Searching crystals that contain aluminium for a target formation energy

Target: a formation energy of -2.9459 eV/atom, within 0.0600 eV/atom, among 12 crystals that contain aluminium. Candidates are computed one by one using PBE in VASP. Each candidate's mean nearest-neighbour distance, from earlier calculations:

```
candidate     structure  mean nearest-neighbour distance (Å)
CaEuAl8            Cmmm                               2.7447
La2AlCu          P4/mmm                               3.2146
YSc3AlN5            R3m                               2.2420
Al2GaIn5P8         Amm2                               2.4476
Al2Ga2SbAs3        Fmm2                               2.5102
AlCu3        Cu3Au type                               2.6098
Y3Sc2AlN6          P2/m                               2.2776
AlGaIn3Sb5           Cm                               2.7666
TaAlO4             Pbcn                               1.9050
AlIn3As4           Amm2                               2.5810
Al2AsP            P2_13                               2.3836
MnAlFeSb           P2_1                               2.5159
```

For crystals that contain aluminium, earlier results mostly pair a larger mean nearest-neighbour distance with a higher formation energy, and this guides the search.

First up is YSc3AlN5: -1.6391 eV/atom. Too high. Next is TaAlO4, with the smaller mean nearest-neighbour distance of 1.9050 Å, giving -2.9322 eV/atom. This lies close enough to the target of -2.9459 eV/atom, which makes this crystal the answer.